The question was at which strain along [010] under uniaxial stress the mean nearest-neighbour distance of CdSn2O3 (C2/m) reached 2.1498 Å, within 0.0010 Å. It was answered with r2SCAN+D3(BJ)-ATM calculations in the unnamed code. Runs were available for -2.4, -1.2, 0, +1.2 and +2.4 %, and only for these.

Starting at 0 %, the calculation returned 2.1541 Å. −1.2 % was run next and gave 2.1493 Å. It lay on the side indicated by physics, since stretching a crystal usually moves its atoms apart and the value so far had been too high. With this the target of 2.1498 Å was met within the tolerance, and the search stopped. An interpolation between the runs placed exactly 2.1498 Å near −1.08 %.